This search targets a minimum direct gap of 3.822 eV, within 0.090 eV, among 15 films with (001) faces. Each candidate is calculated separately with PBE in Quantum ESPRESSO.

Previous calculations provide the following values of mean nearest-neighbour distance for the candidates:

```
candidate	crystal structure	film	mean nearest-neighbour distance (Å)
Hg(001)	bcc	7.6 Å	3.512
CsAgCl2(001)	Cmcm	8.7 Å	2.810
YVO4(001)	I4_1/a	8.5 Å	1.825
Lu2Sc2SeO5(001)	–	12 Å, Se at the surface	2.173
Ba2Sr3O5(001)	–	13 Å, Ba at the surface	2.568
CaMoO4(001)	I4_1/a	8.7 Å	1.887
CaSe(001)	rock salt	11.9 Å	2.941
LiInO2(001)	I4_1/amd	7.1 Å	2.185
ScAlO3(001)	C2/m	11.5 Å	1.826
ZrO2(001)	I4_1/amd	8.1 Å	2.084
CsClO4(001)	F-43m	12.1 Å	1.789
SrMoO4(001)	I4_1/a	6.1 Å	1.904
BaO2(001)	I4/mmm	6.9 Å	1.901
MgTi2O5(001)	Cmcm	15.2 Å	1.868
TlBr(001)	rock salt	6.8 Å	3.128
```

The choice of the next candidate follows a trend seen in earlier results for films with (001) faces: a larger mean nearest-neighbour distance mostly accompanies a smaller minimum direct gap.

Starting with LiInO2(001), we obtain a minimum direct gap of 1.445 eV.

Since the value lies below the target, we choose CsClO4(001), a crystal with a smaller mean nearest-neighbour distance (1.789 Å). It returns 5.283 eV.

A straight line through the last two results puts the target at a mean nearest-neighbour distance of about 1.940 Å. Of the remaining candidates, SrMoO4(001) comes nearest (1.904 Å) and gives 3.807 eV.

This is the crystal sought, and the search ends after three runs.